Adjustment of pressure toward a set lattice parameter c for FeC5O5 (C2/c)

At which pressure does the lattice parameter c of FeC5O5 (C2/c) come to 8.66 Å, within 0.03 Å? This was answered with rVV10 calculations in the unnamed plane-wave code. Runs were possible only at 0, 1.5, 3 and 6 GPa.

A first calculation at 0 GPa returned 9.11 Å. The last value came out too high. As pressure usually shortens the lattice parameters, the appropriate side was clear, and 1.5 GPa produced 8.80 Å. The value approached the target without reaching it, so 3 GPa was tried next. It returned 8.64 Å. The tolerance was met at this point, and the search for 8.66 Å was complete. Between the runs, 8.66 Å itself corresponded to about 2.81 GPa, by interpolation.